The question here is at which pressure the density of GaRu (CsCl type) reaches 10.249 g/cm³, within 0.010 g/cm³. We answer it with PBE calculations in CP2K 2026.2. Runs can be done at 0, 1.5, 3, 4.5 and 6 GPa, but not at any setting in between or beyond.

At 1.5 GPa, the first result is 10.177 g/cm³. Physics helps here: pressure raises the density. As the current value is too low, we move to 4.5 GPa. The result is 10.320 g/cm³. A linear estimate from the last two runs points to about 3.0 GPa. We use 3 GPa, the nearest setting we can run, and obtain 10.249 g/cm³. With 10.249 g/cm³ at 3 GPa, the target of 10.249 g/cm³ is met after three runs.